## Matching an ionisation energy within films that contain germanium

Among 13 films that contain germanium, one with an ionisation energy of 4.608 eV (tolerance 0.050 eV) is wanted. Candidates are calculated singly with PBEsol in Quantum ESPRESSO. The band gap of each candidate is known from earlier calculations:

| candidate | crystal structure | film | band gap (eV) |
|---|---|---|---|
| Sc2GeTe4(100) | I-4m2 | 5.8 Å | 0.649 |
| SiGe(11-20) | P3m1 | 3.9 Å, H-capped | 2.070 |
| GeSn(10-10) | wurtzite | 3.7 Å, H-capped | 1.290 |
| HfGeTe4(110) | Cmc2_1 | 3.8 Å | 1.186 |
| ZnTl2GeSe4(100) | I-42m | 7.9 Å | 0.819 |
| GeO2(100) | Pbcn | 8.7 Å | 1.794 |
| Co2GeSeS2(001) | P2_1 | 16.6 Å | 0.148 |
| GeTe(100) | – | 12 Å, Ge at the surface | 0.401 |
| Sc2GeTe2Se2(100) | Imm2 | 5.6 Å | 0.531 |
| Ge3Se2O4(101) | – | 7 Å, Se at the surface | 0.661 |
| Ge2BiSbTe5(010) | Cm | 12.1 Å | 0.502 |
| MgGeO3(0001) | R-3 | 9.2 Å | 3.845 |
| Ge2SnTe2Se(010) | Cm | 6.3 Å | 0.261 |

Earlier results for films that contain germanium show that those with a larger band gap mostly have a higher ionisation energy. This guides the choice of the next candidate.

1. We start with GeTe(100). Its ionisation energy comes out as 4.219 eV.
2. That is too low, so a crystal with a larger band gap comes next: ZnTl2GeSe4(100), with a band gap of 0.819 eV. It gives 5.712 eV.
3. A straight line through the two latest results suggests a band gap of about 0.510 eV. The next run is for Ge2BiSbTe5(010), at 0.502 eV, and gives 4.601 eV.

This crystal meets the target of 4.608 eV within tolerance, so the search stops.